Screening crystals of two elements for a chosen longitudinal speed of sound

Which of 11 crystals of two elements has a longitudinal speed of sound of 5.63 km/s, within 0.10 km/s? The search answers this by calculating one candidate at a time with r2SCAN+D4 in the unnamed code. For each candidate, the volume per atom is already known from previous calculations. The table collects these values.

| candidate | structure | volume per atom (Å³) |
|---|---|---|
| InAs | zinc blende | 28.2 |
| ZnF2 | Pbcn | 11.2 |
| MgS2 | R-3m | 20.3 |
| Bi5Sb3 | R3m | 34.2 |
| BaS2 | C2/c | 29.4 |
| AgBr | zinc blende | 30.0 |
| HgF2 | fluorite | 14.1 |
| AlAs | zinc blende | 22.7 |
| BAs | zinc blende | 13.5 |
| GaAs | zinc blende | 22.5 |
| CuBr | zinc blende | 22.3 |

Among crystals of two elements, a larger volume per atom mostly goes with a lower longitudinal speed of sound. The search uses this to pick candidates. Candidate 1 is BaS2, with a longitudinal speed of sound of 3.92 km/s. The value is below the target. The next candidate should have a smaller volume per atom. CuBr has 22.3 Å³, and it gives 3.53 km/s. For CuBr, the value went the wrong way. The volume per atom alone does not decide the outcome. The search continues. Since the value falls short of the target, the next candidate should have a smaller volume per atom. I chose HgF2 (14.1 Å³) and obtained 3.78 km/s. The result is too low. So the search turns to a smaller volume per atom. The choice is ZnF2, at 11.2 Å³. Its result is 5.59 km/s. The tolerance is met. The search ends after four runs.